To find which of 10 crystals that contain tellurium has an elastic constant C44 of 24 GPa within 1 GPa, I calculated the candidates one by one using LAMMPS 22 Jul 2025 at the Stillinger-Weber level. For each candidate, the mean nearest-neighbour distance was already available from earlier calculations. These values are as follows.

| candidate | mean nearest-neighbour distance (Å) |
|---|---|
| Zn5Te3S2 (R3m) | 2.47 |
| Zn6Te4SeS (P-4m2) | 2.54 |
| Zn4Te3Se (I-42m) | 2.54 |
| Cd4Te2SeS (P3m1) | 2.65 |
| Hg5TeSe2S2 (I-4m2) | 2.61 |
| HgZnTe2 (P6_3mc) | 2.68 |
| Cd4HgTe3Se2 (R3m) | 2.69 |
| ZnCd3Te4 (P3m1) | 2.74 |
| Cd4Te3Se (P-4m2) | 2.74 |
| Hg6Te2Se3S (P3m1) | 2.64 |

Earlier results for crystals that contain tellurium show that those with a larger mean nearest-neighbour distance mostly have a lower elastic constant C44, and I used this to guide the choice.

A first calculation for Cd4HgTe3Se2 gave 20 GPa.

To bring the value up, I chose Cd4Te2SeS, whose mean nearest-neighbour distance is smaller at 2.65 Å. Its result was 24 GPa.

This crystal is the one that was sought, and the search ended after two runs.